This example shows how to search for the biaxial strain in the (111) plane that brings the minimum optical phonon frequency of AlN (rock salt) to 438 cm⁻¹, within 5 cm⁻¹. Each run is a PBEsol calculation in Quantum ESPRESSO. Only the following settings are available for the runs: -2, -1, +1 and +2 %.

The first run, at +2 %, gives 413 cm⁻¹. As the first run was made at an end of the range and fell short, there is just one direction left to explore. Trying +1 % gives 437 cm⁻¹. This is near enough to 438 cm⁻¹, so we stop after two runs.